## Which value of the biaxial strain in the (100) plane gives GaAl3As4 (Amm2) the required minimum optical phonon frequency

Let us find the biaxial strain in the (100) plane at which GaAl3As4 (Amm2) reaches a minimum optical phonon frequency of 65.4 cm⁻¹, to within 0.5 cm⁻¹. We try settings one at a time, calculating each with VASP at the PBEsol level. For this exercise, a calculation can be done at -2.4, -1.2, 0, +1.2 and +2.4 %, but not in between or beyond these values.

The first run, at 0 %, gives 62.3 cm⁻¹. That is too low. From one run we cannot tell which way to go, so we try +1.2 % next. It gives 63.7 cm⁻¹. A straight line through the last two runs reaches the target at about +2.7 %. The nearest available setting is +2.4 %, and it gives 65.5 cm⁻¹. We are within the tolerance now, and the search stops.